### Adjustment of pressure to meet a lattice parameter a specification for TiC (rock salt)

Target: a lattice parameter a of 4.321 Å for TiC (rock salt), within 0.003 Å. The setting varied is pressure, and the lattice parameter a is calculated with r2SCAN using VASP 6.6.1. Only the following settings can be checked: 0, 2.5, 5 and 10 GPa.

At 0 GPa, the starting point, the result is 4.333 Å. At this stage the value is too high. Given that pressure usually shortens the lattice parameters, 5 GPa is the setting to try. It returns 4.306 Å.

The next setting comes from a straight line through the last two runs, which hits the target at roughly 2.2 GPa. Nearest available is 2.5 GPa, with 4.319 Å. This lies within tolerance of the target of 4.321 Å, and the search ends after three runs.